# Screening crystals of space group I-42d by band gap

Among 10 crystals of space group I-42d, one with a band gap of 0.75 eV to within 0.08 eV is sought. Each candidate in turn is calculated with vdW-DF-cx in SIESTA 5.4.2. Earlier calculations give the mean nearest-neighbour distance of each candidate, as listed below.

| candidate | mean nearest-neighbour distance (Å) |
|---|---|
| AlAgSe2 | 2.479 |
| ZnSnP2 | 2.431 |
| MgSnN2 | 2.107 |
| SiSn3 | 2.862 |
| SiSnAs2 | 2.532 |
| AlCuTe2 | 2.611 |
| AlAgS2 | 2.348 |
| MgSiN2 | 1.855 |
| CdSiAs2 | 2.458 |
| AlCuS2 | 2.290 |

Earlier results for crystals of space group I-42d show that those with a larger mean nearest-neighbour distance mostly have a smaller band gap. This relation guides the choice among the candidates.

The first candidate is MgSiN2, whose band gap comes out as 3.44 eV. To bring the value down, a crystal with a larger mean nearest-neighbour distance is needed. SiSnAs2, with 2.532 Å, gives 0.00 eV. By a linear estimate, a mean nearest-neighbour distance of about 2.384 Å should meet the target. Among the remaining crystals, AlAgS2 lies nearest with 2.348 Å. Its result is 2.03 eV. A linear estimate from the last two results places the target near a mean nearest-neighbour distance of 2.464 Å. The closest remaining candidate is CdSiAs2, at 2.458 Å, which yields 0.50 eV. A straight line through the last two results puts the target at a mean nearest-neighbour distance of about 2.440 Å. Among the crystals left, ZnSnP2 comes nearest, with 2.431 Å, and it gives 0.75 eV. This crystal meets the target, and the search ends after five runs.